**Progress report: strain along [100] under uniaxial stress and the uniaxial stress of MgZn3O4 (Amm2)**

My target is a uniaxial stress of 1.24 GPa for MgZn3O4 (Amm2), with a tolerance of 0.20 GPa. I vary the strain along [100] under uniaxial stress and calculate each setting with PBEsol in VASP. My runs are restricted to -2, -1, +1 and +2 %.

At -1 % I get -1.21 GPa. The value so far was too low. Since more stretching needs more tensile stress, I moved to +2 %, on the side this points to, and obtained 2.40 GPa.

Drawing a straight line through the last two results, I estimate the target at roughly +1.0 %. I ran the closest available setting, +1 %, and got 1.18 GPa. That is close enough to the target of 1.24 GPa, and the search ends here.